Calculations with SCAN in GPAW, one candidate at a time, are used to find which of 9 crystals of the WC type has a formation energy of −0.69 eV/atom, allowing 0.04 eV/atom.

Previous calculations supply the starting point here, namely the mean nearest-neighbour distance of each candidate:

| candidate | mean nearest-neighbour distance (Å) |
|---|---|
| RhRu | 2.6528 |
| WP | 2.4471 |
| LiIr | 2.6138 |
| CuIr | 2.6273 |
| NbP | 2.5376 |
| MgAl | 2.9830 |
| TaP | 2.5219 |
| IrRu | 2.6550 |
| MoP | 2.4493 |

In earlier calculations on crystals of the WC type, a larger mean nearest-neighbour distance has mostly been accompanied by a higher formation energy, which gives the search a sensible direction. The first candidate is LiIr, and its formation energy comes out at −0.31 eV/atom. That is too high, so the next candidate should have a smaller mean nearest-neighbour distance: MoP, with 2.4493 Å. It gives −0.66 eV/atom. With that, the target of −0.69 eV/atom is met within the tolerance, and the search has found its crystal after two runs.